Calculations at the LDA level in VASP are used here to find at which biaxial strain in the (001) plane the density of HfTiCN (P4/mmm) equals 9.692 g/cm³, within 0.010 g/cm³. Runs are possible only at the following settings: 0, +0.5, +1 and +1.5 %.

The first run, at 0 %, gives 9.932 g/cm³.

At present the value is too high. Physics tells us that stretching a crystal usually lowers its density, so +1 % comes next. Its result is 9.774 g/cm³.

The linear estimate through the last two points is about +1.52 %. At +1.5 %, the nearest setting available, the result is 9.697 g/cm³.

That is close enough to 9.692 g/cm³, and the search stops after three runs.